Below, the pressure is varied for Mg4ZnSnO6 (P2/m) until its lattice parameter c lies within 0.01 Å of 7.68 Å. The calculations were done in VASP with PBEsol. Calculations are available only at the following settings: 0, 2, 4 and 6 GPa.

A first calculation at 2 GPa yields 7.73 Å.

The value so far is too high. Since pressure usually shortens the lattice parameters, the next run moves to 4 GPa, which gives 7.70 Å.

The last two runs, joined by a straight line, point to about 5.3 GPa. The nearest available setting is 6 GPa. It gives 7.68 Å.

The result lies within the tolerance, and no further runs are needed.